## Search among crystals that contain aluminium for a given effective hole mass

Target for this search: an effective hole mass of 0.711 mₑ, within 0.020 mₑ, among 17 crystals that contain aluminium. The candidates are calculated one by one with PBEsol in VASP 6.6.1. From previous calculations, the following values of the minimum direct gap are known for the candidates.

| candidate | structure | minimum direct gap (eV) |
|---|---|---|
| AlGa4P5 | R3m | 1.7 |
| Al2GaN3 | Immm | 2.8 |
| ScAlIn2N4 | R-3m | 1.8 |
| AlGa4As2P3 | Cm | 1.4 |
| Al3In3As4P2 | Cm | 0.9 |
| Al3InAs2P2 | Pmm2 | 1.3 |
| Al4As3P | P-4m2 | 1.3 |
| Al4GaSb5 | Cm | 1.1 |
| MgAl2Se4 | spinel | 1.8 |
| ZrAl2PbO6 | P4/mmm | 2.6 |
| AlGaB2As4 | P-42m | 0.6 |
| Al3In2As5 | C2 | 0.9 |
| YAl4InN6 | P3m1 | 1.5 |
| Sc4Al3N7 | Immm | 0.7 |
| Al2CdTe4 | P-42m | 1.5 |
| AlTlAsP | Cc | 0.4 |
| Al3GaSe6 | R3 | 0.8 |

Earlier results for crystals that contain aluminium show that those with a larger minimum direct gap mostly have a larger effective hole mass. This trend guides the choice of candidates here.

First, AlGa4P5 was calculated, giving 0.231 mₑ. Too low. Following the rule of thumb, Al2GaN3 was chosen next for its larger minimum direct gap of 2.8 eV, and it gave 0.713 mₑ. The result matches the target of 0.711 mₑ, so this is the crystal that was looked for. The search took two runs.